We look for the biaxial strain in the (0001) plane at which ZrHf2Nb2N5 (R-3m) has a volume per atom of 11.319 Å³. A difference of 0.020 Å³ is allowed. The runs use MACE-MPA-0 in MACE. The choice is limited to -2, -1, 0, +1 and +2 %. A run at a setting in between is not possible.

Our first calculation is at 0 %. It yields 11.487 Å³. The last run gives a value that is too high. The next setting follows from the fact that stretching a crystal usually gives it more volume. It is -1 %, and it gives 11.397 Å³. A linear estimate puts the target at about -1.9 %. We choose the nearest setting, -2 %. The run gives 11.311 Å³. That is within the tolerance, so the search stops here.